Which of 14 crystals of space group P4/mmm that contain oxygen has a maximum atomic spin moment of 2.352 μB, within 0.070 μB? The maximum atomic spin moment is calculated for one candidate at a time, with PBE+U in GPAW. The geometries come from an earlier relaxation with PBEsol.

For each candidate, the density of states near the Fermi level was calculated earlier. These values appear below.

\begin{tabular}{lr}
\hline
candidate & DOS within 0.2 eV of the Fermi level (states/eV per atom) \\
\hline
Ba2NbFeO6 & 0.04 \\
NbFePb2O6 & 0.03 \\
Sr2FeCoO6 & 0.41 \\
BaCaCr2O6 & 0.66 \\
SrFeNO2 & 0.38 \\
SrCoCO2 & 0.42 \\
Sr2FeNiO6 & 0.39 \\
La2TiFeO6 & 0.22 \\
Sr2MnCoO6 & 0.47 \\
La2AlFeO6 & 0.03 \\
La2VCoO6 & 0.33 \\
SrMnCO2 & 0.30 \\
SrFeCO2 & 0.20 \\
Ba2TaFeO6 & 0.03 \\
\hline
\end{tabular}

Among crystals of space group P4/mmm that contain oxygen, a higher density of states near the Fermi level mostly goes with a smaller maximum atomic spin moment, according to earlier results. The search made use of this. Ba2TaFeO6 is calculated first. Its maximum atomic spin moment comes out as 4.210 μB. This exceeds the target. Sr2MnCoO6 is chosen next, since its density of states near the Fermi level of 0.47 states/eV per atom is higher. The result is 2.977 μB. The result is above the target. So the next candidate has a higher density of states near the Fermi level: BaCaCr2O6, at 0.66 states/eV per atom. It gives 2.363 μB. This crystal is the one sought. The search needed three runs in total.